Finding the pressure at which Si3GeC2 (P3m1) reaches a given lattice parameter a

Aim: find the pressure at which Si3GeC2 (P3m1) has a lattice parameter a of 2.96 Å (tolerance 0.01 Å). Method: PET-OMAD-S, run in UPET. We are restricted to 0, 2, 4 and 8 GPa. Any other setting cannot be run.

Run 1, at 0 GPa, gives 3.17 Å.

As the value is too high and pressure usually shortens the lattice parameters, the search moves to 4 GPa. This gives 3.14 Å.

Moving on in the same direction to 8 GPa, since the last step fell short, gives 2.96 Å.

This is close enough to 2.96 Å, so the search ends here, after three runs.